Among 14 crystals that contain potassium, one with a band gap of 1.981 eV, within 0.200 eV, is sought. Candidates are calculated one at a time with PBEsol in GPAW 26.7.0. Earlier calculations supply the formation energy of the candidates, which the table below collects.

| candidate | formation energy (eV/atom) |
|---|---|
| K2MgZnH6 (Fm-3m) | -0.190 |
| K2MgCl4 (I4/mmm) | -1.987 |
| K2SnCl6 (P4/mnc) | -1.542 |
| KSc2AgS4 (P2/m) | -1.485 |
| KLaSn2Te6 (P4/mmm) | -0.532 |
| RbKAs2F12 (P-1) | -2.427 |
| K2Ca2BrCl5 (Cmmm) | -2.224 |
| K3TaNb2O9 (Amm2) | -2.651 |
| K2HgO2 (I4/mmm) | -1.106 |
| KTi2BiO6 (Pmm2) | -2.516 |
| KInP2O7 (C2) | -2.135 |
| K3Na5S4 (P-43m) | -1.036 |
| KNa2CoF6 (Fm-3m) | -2.205 |
| KYAu10 (P6/mmm) | -0.250 |

Since earlier results for crystals that contain potassium mostly pair a higher formation energy with a smaller band gap, the search is steered accordingly.

For K2MgCl4, the first candidate, the band gap comes out as 4.863 eV. Since the result is too high, KLaSn2Te6 is taken next, with its higher formation energy of -0.532 eV/atom. It gives 0.000 eV. Drawn through the last two results, a straight line meets the target at a formation energy of about -1.125 eV/atom. Nearest among those left is K2HgO2, at -1.106 eV/atom. It yields 2.141 eV. This crystal matches the target, and the search ends here.